You vary the biaxial strain in the (11-20) plane for Zr3Hf3Al6C10 (P3m1) until its volume per atom comes to 12.69 Å³ within 0.04 Å³. The calculations run in VASP with PBE. Only the settings 0, +1.5, +3 and +4.5 % are available for runs.

At 0 %, the first calculation yields 12.13 Å³. The current value is too low. From physics we know that stretching a crystal usually gives it more volume, so +1.5 % is the sensible next choice. It yields 12.41 Å³. The last two runs, joined by a straight line, suggest about +3.0 %. The closest available choice is +3 %, and it yields 12.70 Å³. That meets the target within the tolerance. The search ends here, after three runs.